This search asks at which share of S replaced by Se Na3BS3 (C2/c) reaches a formation energy of -1.03 eV/atom, within 0.01 eV/atom. VASP with r2SCAN supplies the values. Only the settings 0, 33.3, 66.7, 83.3 and 100 % are available for a run, and the search stays within them.

The first run, at 0 %, gives -1.15 eV/atom.

The search starts at the end of the available range, but the value there is too low. As a result, every remaining candidate lies on one side, and 66.7 % comes next. It yields -1.03 eV/atom. The search ends here, since the result matches -1.03 eV/atom within the tolerance.